This section determines the share of Ti replaced by Nb for which HfTi3O8 (C222) attains a mean nearest-neighbour distance of 2.0438 Å, to within 0.0040 Å, using PBE calculations in VASP. Runs can be carried out only at 0, 33.3, 66.7 and 100 %, so the answer has to be found among these settings.

The first calculation, at 0 %, gives 1.9549 Å. The search began at one of the two extreme settings, and the value obtained there was too low. This leaves only the settings on a single side as options, and 66.7 % was run next. It gave 2.0250 Å.

A straight line through the last two results reaches the target at about 85 %. The nearest available setting is 100 %, which gives 2.0419 Å. The value now agrees with the target of 2.0438 Å within the tolerance, and the search is complete after three runs.